Calculations with PET-MAD-S 1.6 in UPET 0.3.1 are used to find the biaxial strain in the (0001) plane at which Si5Sn (P3m1) has a density of 3.23 g/cm³. A deviation of up to 0.01 g/cm³ is accepted. A run can be set up at -1, -0.5, 0, +0.5 and +1 %, but not at any other setting.

The first run, at 0 %, gives 3.21 g/cm³.
So far the result is too low. It is known that stretching a crystal usually lowers its density. This points to -0.5 % as the next setting, which gives 3.23 g/cm³.
This result is close enough to the target, so no further run is needed.